For Ta (bcc), the shortest interatomic distance depends on the pressure. We look for the setting that gives 2.796 Å, within 0.010 Å, using r2SCAN in the unnamed plane-wave code. The available settings are limited to -2, -1, 0, 1.8, 4.2, 9, 18, 30, 45 and 60 GPa. Other settings cannot be computed.

The first run, at 0 GPa, gives 2.862 Å. Here the result is too high. Since pressure usually brings the atoms closer together, we can tell where to look rather than guess. The next run uses 1.8 GPa, and it yields 2.854 Å. From the last two points, a straight line predicts the target at roughly 14.9 GPa. At 18 GPa, the nearest available setting, we get 2.790 Å. This meets the target of 2.796 Å within the tolerance. The search took three runs.